To find which of 14 crystals that contain tantalum reaches a band gap of 1.491 eV within 0.100 eV, the candidates are calculated in turn with LDA in ABINIT. Before these calculations, the structures had been relaxed with a different method, PBEsol. The mean atomic mass of each candidate is already known and is listed below.

```json
[
  {"candidate": "TaW2", "structure": "I4/mmm", "mean atomic mass (u)": 182.9},
  {"candidate": "RbK2TaO8", "structure": "I-4", "mean atomic mass (u)": 39.4},
  {"candidate": "Cs3TaNb2O9", "structure": "P4mm", "mean atomic mass (u)": 60.6},
  {"candidate": "Rb3TaO8", "structure": "I-42m", "mean atomic mass (u)": 47.1},
  {"candidate": "K3TaNb2O9", "structure": "P4mm", "mean atomic mass (u)": 41.9},
  {"candidate": "Ta2W3MoB2P2", "structure": "Pm", "mean atomic mass (u)": 109.3},
  {"candidate": "LiTaSe3", "structure": "R3c", "mean atomic mass (u)": 85.0},
  {"candidate": "K2TaNbO6", "structure": "Fm-3m", "mean atomic mass (u)": 44.8},
  {"candidate": "TaAlO4", "structure": "I4_1md", "mean atomic mass (u)": 45.3},
  {"candidate": "K3TaO8", "structure": "I-42m", "mean atomic mass (u)": 35.5},
  {"candidate": "TaRuWMo", "structure": "F-43m", "mean atomic mass (u)": 140.5},
  {"candidate": "TaAlO4", "structure": "C2/m", "mean atomic mass (u)": 45.3},
  {"candidate": "Ta3AlC", "structure": "Pm-3m", "mean atomic mass (u)": 116.4},
  {"candidate": "HfTaVC2", "structure": "R3m", "mean atomic mass (u)": 86.9}
]
```

Among crystals that contain tantalum, a higher mean atomic mass has mostly gone with a smaller band gap in earlier results. This trend guides the choice of candidates. The first calculation is for TaW2. Its band gap comes out as 0.000 eV. Because the value is too low, the search turns to TaRuWMo, which has a lower mean atomic mass (140.5 u). The calculation gives 0.000 eV. The result is below the target. The search therefore moves to a crystal with a lower mean atomic mass, HfTaVC2 (86.9 u), which gives 0.000 eV. To bring the value up, the next candidate should have a lower mean atomic mass. The choice is K3TaNb2O9, at 41.9 u, which gives 1.520 eV. With this result inside the tolerance, the crystal is identified, and the workflow stops after four runs.